I looked for a crystal among 9 crystals of space group Ama2 whose band gap is 4.6 eV to within 0.1 eV, computing one at a time with HSE06 in VASP. The structures were relaxed with PBEsol beforehand.

Known mean atomic mass of each candidate:

| candidate | mean atomic mass (u) |
|---|---|
| ZnAg2SnS4 | 66 |
| CuAg2AsSe4 | 84 |
| LiHS | 13 |
| Ga2HgS4 | 67 |
| SiGe | 50 |
| MgAg2GeS4 | 55 |
| Mg2SiSnN4 | 31 |
| CaCu2GeTe4 | 94 |
| LaMoP3 | 66 |

The choice uses a trend from earlier results for crystals of space group Ama2: where the mean atomic mass is higher, the band gap is mostly smaller.

CuAg2AsSe4 goes first and gives a band gap of 0.0 eV. Too low. A lower mean atomic mass should help, so the next candidate is LiHS, with a mean atomic mass of 13 u. It gives 4.6 eV. That is the one, so no further candidates need to be checked.